For BN (P-6m2), the biaxial strain in the (0001) plane giving a volume per atom of 9.365 Å³ within 0.030 Å³ is located by calculations with GFN1-xTB in tblite. Calculations are available only at the following settings: -1, 0, +1 and +2 %.

The first run, at −1 %, gives 9.093 Å³. It is known that stretching a crystal usually gives it more volume. As the value was too low, the search moved to +1 %, and the result was 9.422 Å³. With the target between the results at −1 % and +1 %, 0 % is chosen next. The result is 9.260 Å³. Neither 0 % nor +1 % gives a result within the tolerance of the target value, although the target of 9.365 Å³ lies between their results and no setting lies between them. The best available result is 9.422 Å³, at +1 %. By linear interpolation, the target would be reached near +0.6 %.